At which strain along [1-100] under uniaxial stress the density of WMoS4 (P-6m2) reaches 6.56 g/cm³, within 0.01 g/cm³, is determined below by a series of PBE+D3(BJ) calculations in VASP 6.6.1. The available runs are restricted to the settings -2, -1, 0, +1 and +2 %.

The first run, at 0 %, gives 6.51 g/cm³. As the current value is too low and stretching a crystal usually lowers its density, the search moves to -2 %. The result there is 6.60 g/cm³.

The last two results, joined by a straight line, reach the target at roughly -1.1 %. At -1 %, the nearest available setting, the result is 6.56 g/cm³. This lies within the tolerance, and the search is complete after three runs.

The runs described above are listed below in the order in which they were performed.

| strain (%) | density (g/cm³) |
|---|---|
| 0 | 6.51 |
| -2 | 6.60 |
| -1 | 6.56 |